# Looking among crystals of four elements for one with a given longitudinal speed of sound

Among 9 crystals of four elements, I looked for one with a longitudinal speed of sound of 6.6 km/s (within 0.2 km/s), calculating the candidates one after another with MACE-MPA-0+D3(BJ) in MACE. The table below gives the mean atomic mass of each candidate, which is already available.

```
candidate            mean atomic mass (u)
In2CdSe3S (P1)                       87.3
MgCd4Te2Se3 (R3m)                    96.6
SrMgFeH6 (F-43m)                     19.3
ZrCdAu6S6 (R3)                      112.7
NbCu3Te2S2 (Cmm2)                    75.4
GaInCdSe4 (I-4)                      87.5
Sc2AlInO6 (R3)                       32.8
YInCO (P6_3mc)                       57.9
Y5Sc3In4N12 (I-4m2)                  50.3
```

Earlier results for crystals of four elements show that those with a higher mean atomic mass mostly have a lower longitudinal speed of sound, which helps guide the choice of the next candidate.

The search begins with NbCu3Te2S2, for which the longitudinal speed of sound is 3.7 km/s.

As the result lies below the target, the search continues with Sc2AlInO6, where the mean atomic mass is lower at 32.8 u, and obtains 7.8 km/s.

Drawing a straight line through the two most recent results suggests a mean atomic mass near 45.3 u, so the next candidate is Y5Sc3In4N12, with 50.3 u, which yields 7.3 km/s.

As the result lies above the target, the search continues with YInCO, where the mean atomic mass is higher at 57.9 u, and obtains 5.6 km/s.

Unfortunately this one ends without a hit. Every result so far, read together with the rule that steered the search, points to a mean atomic mass between 50.3 u and 57.9 u, and none of the candidates we haven't tried yet lies in that range. For the record, Y5Sc3In4N12 came closest to 6.6 km/s with 7.3 km/s.